## Finding a suitable band gap among crystals that contain selenium

Among 8 crystals that contain selenium, we look for one with a band gap of 1.4 eV, within 0.1 eV. The band gap is calculated with PBE using GPAW, for one candidate after another.

The following table shows the formation energy of the candidates, as found in earlier calculations.

| candidate | structure | formation energy (eV/atom) |
|---|---|---|
| MgZn2SeS2 | I-4m2 | -0.9788 |
| TiSbTe2Se2 | Pm | -0.4945 |
| AlBiSe3 | R3c | -0.5101 |
| Ge8Sn4Te8SeS3 | P3m1 | -0.1945 |
| Hg4Te3Se | P-43m | -0.2051 |
| GeSb2Te2Se2 | Pmm2 | -0.0737 |
| GaCuTeSe | P4/mmm | -0.1588 |
| YAgSe2 | P3m1 | -1.0872 |

Since earlier results for crystals that contain selenium show that a higher formation energy mostly goes with a smaller band gap, we can use the formation energy to guide the choice.

First we calculate Hg4Te3Se and obtain 0.0 eV. That is too low, so the next candidate should have a lower formation energy: MgZn2SeS2, at -0.9788 eV/atom. It gives 1.9 eV. Too high. AlBiSe3, with a higher formation energy of -0.5101 eV/atom, comes next. It yields 1.0 eV. After three runs, it is worth taking stock. The rule behind the search, together with the values computed so far, places the wanted formation energy between -0.9788 eV/atom and -0.5101 eV/atom. None of the candidates left to try has a value in that interval, so the search stops at this point. Of the crystals computed, AlBiSe3 came closest, at 1.0 eV.